## Locating the share of S replaced by Se at which SnPb3S4 (Cmmm) attains a given lattice parameter c

For SnPb3S4 (Cmmm), the question is which share of S replaced by Se brings the lattice parameter c to 4.2775 Å, within 0.0050 Å. This is answered by calculations with PET-OMAD-S in UPET. Runs are limited to 0, 12.5, 50, 87.5 and 100 %, and no intermediate settings are available.

At 87.5 %, the starting point, the result is 4.2676 Å.

Because this is below the target and one run cannot show the trend, a second run at 100 % is needed. It yields 4.2931 Å.

None of the available settings gives a result within the tolerance of the target value. The target, 4.2775 Å, lies between the results for 87.5 % and 100 %, which are adjacent settings. The closest result is 4.2676 Å, for 87.5 %, and a straight line between the two results meets the target at about 92 %.